VCuBr2F (P2/m): finding the pressure that gives a target lattice parameter a

The aim is to find the pressure at which the lattice parameter a of VCuBr2F (P2/m) reaches 3.89 Å, within 0.01 Å. Calculations with r2SCAN in VASP 6.6.1 are used to answer this. Only the settings 0, 2.5, 5 and 10 GPa were available for the runs.

The first run, at 0 GPa, gives 4.02 Å. At this point the result is too high. It is known that pressure usually shortens the lattice parameters. This points the search toward 2.5 GPa, where the value is 3.98 Å. From the last two runs, a linear estimate puts the target at about 8.1 GPa. The closest setting available is 10 GPa, and there the result is 3.89 Å. With 3.89 Å at 10 GPa, the target of 3.89 Å is met. The search took three runs.